Calculations with SevenNet-l3i5 in SevenNet were used to find the pressure that brings the lattice parameter a of TaCuAg2Te4 (P-42m) to 6.56 Å within 0.03 Å. The computed settings are restricted to 0, 1.5, 3 and 6 GPa.

The search starts at 1.5 GPa, with a result of 6.35 Å. The value obtained so far is too low, and pressure usually shortens the lattice parameters. The search therefore moved to 0 GPa, where the result is 6.54 Å. The result agrees with the target of 6.56 Å within the tolerance, so no further runs were made.